Sought: a crystal, out of 12 crystals that contain beryllium, whose volume per atom is within 0.7 Å³ of 17.3 Å³. Method: PBE. Program: VASP. One candidate per run. Known mean atomic mass of the candidates:

```
candidate          structure  mean atomic mass (u)
MnBe3Te4               P-43m                 74.05
ZnBeTeO                P-6m2                 54.50
BeTe3                  P-4m2                 97.95
BeSe2                 P4/nmm                 55.65
ZnBe3Te4                  P1                 75.35
Be4Te                  Im-3m                 32.73
Be2Te           antifluorite                 48.54
Be2Ir                 P6/mmm                 70.08
Be2BiSb3               P-3m1                 98.71
Ti2BeH6                Fm-3m                 12.31
BeGeF4                  Cmmm                 26.27
Mg5ZnBe4Te8Se2            P1                 70.08
```

Trend for crystals that contain beryllium from earlier results: higher mean atomic mass, mostly larger volume per atom. The search follows this trend.

1. The search begins with Be2BiSb3, for which the calculated volume per atom is 22.5 Å³.
2. This is too high, so a crystal with a lower mean atomic mass is next: MnBe3Te4, with a mean atomic mass of 74.05 u. It gives 24.9 Å³.
3. With MnBe3Te4 the result moved away from the target. The dependence on mean atomic mass is only approximate, and further candidates are tried. Since the result exceeds the target, the search turns to Be2Te, whose mean atomic mass is lower, at 48.54 u. Its result is 18.7 Å³.
4. From the last two results, a linear estimate places the target at a mean atomic mass of about 42.78 u. The candidate nearest to this is Be4Te, with a mean atomic mass of 32.73 u. It gives 17.2 Å³.

This is within the tolerance of the target, so this crystal is the one sought.